# Searching crystals that contain titanium for a target elastic constant C44

Which of 10 crystals that contain titanium has an elastic constant C44 of 67 GPa, within 6 GPa? The elastic constant C44 is calculated with PBE in the unnamed plane-wave code for one candidate at a time. Earlier calculations provide the volume per atom for every candidate, as collected in the following table.

```
candidate          volume per atom (Å³)
TiZnSeC (R3m)                    18.055
TiN (rock salt)                   9.574
TiAlRu2 (Heusler)                14.109
TiSi2C3 (I-4m2)                  11.412
TiSnPb2O6 (P4mm)                 13.854
TiZnCO (R3m)                     12.856
TiCo2Hg (Heusler)                13.908
TiMnCo2 (Heusler)                12.461
Ti2Nb3N5 (R-3m)                  10.316
ZrHfTiGeO8 (I-4)                 10.811
```

Earlier results for crystals that contain titanium show that those with a larger volume per atom mostly have a lower elastic constant C44, which guides the choice among these candidates.

Calculated first, TiZnSeC gives 14 GPa. The value falls short, so the choice falls on a smaller volume per atom: TiCo2Hg (13.908 Å³) yields 70 GPa. Since this is within the tolerance of the target value, this crystal is the one that was looked for, found after two runs.